At what strain along [111] under uniaxial stress does the maximum zone-centre phonon frequency without LO shift of SiGe (zinc blende) come to 454.30 cm⁻¹, within a tolerance of 0.90 cm⁻¹? Calculations with Tersoff in LAMMPS 22 Jul 2025 are used to find out. For this question the available runs cover -2, -1, 0, +1 and +2 % only.

The search begins at 0 %, where the result is 446.55 cm⁻¹.

Since the result is too low and one run cannot indicate the direction, −2 % is tried next, with the result 460.92 cm⁻¹.

A linear estimate from the last two results puts the target near −1.1 %, so the next run is at −1 %, the closest setting available, and gives 454.06 cm⁻¹.

The value is close enough to the target of 454.30 cm⁻¹, which ends the search after three runs.